The goal is a crystal with a Debye temperature of 196.5 K, within 20.0 K, from a pool of 9 crystals of space group Amm2. Calculations with SevenNet-l3i5, run in SevenNet, check the candidates one by one. We already have the mean atomic mass of each crystal, as listed here.

<table>
<tr><th>candidate</th><th>mean atomic mass (u)</th></tr>
<tr><td>RbNbSe3</td><td>83</td></tr>
<tr><td>Al4SbP3</td><td>40</td></tr>
<tr><td>B4SbP3</td><td>32</td></tr>
<tr><td>Ga4SbP3</td><td>62</td></tr>
<tr><td>Zn3CdTe2SeS</td><td>84</td></tr>
<tr><td>TiV3Mn4B4</td><td>39</td></tr>
<tr><td>Y2V2AlSb</td><td>71</td></tr>
<tr><td>CaHf2SnO6</td><td>61</td></tr>
<tr><td>In4SbP3</td><td>84</td></tr>
</table>

Among crystals of space group Amm2, a higher mean atomic mass has mostly gone with a lower Debye temperature in earlier results, and the search uses this to pick candidates.

For CaHf2SnO6, the first candidate, the result is 367.5 K. The value is above the target, so the next choice is Zn3CdTe2SeS, with a higher mean atomic mass of 84 u, and it gives 209.9 K. That is close enough to the target to end the search, after two runs, with this crystal.